In this part I wanted to find out at which pressure the mean nearest-neighbour distance of RbLiMgF4 (P4/mmm) reaches 2.09 Å, within 0.01 Å. To answer this I ran calculations with PBEsol in Quantum ESPRESSO. My calculations are limited to the settings 0, 2, 4 and 8 GPa.

I started at 4 GPa and got 2.07 Å. Because pressure usually brings the atoms closer together, and my value was too low, I tried 0 GPa next and obtained 2.11 Å. Using the last two runs for a linear estimate, I expected the target at roughly 2.0 GPa. At 2 GPa, the closest setting I had, the result was 2.09 Å. That is close enough to the target of 2.09 Å, and the search ended after three runs.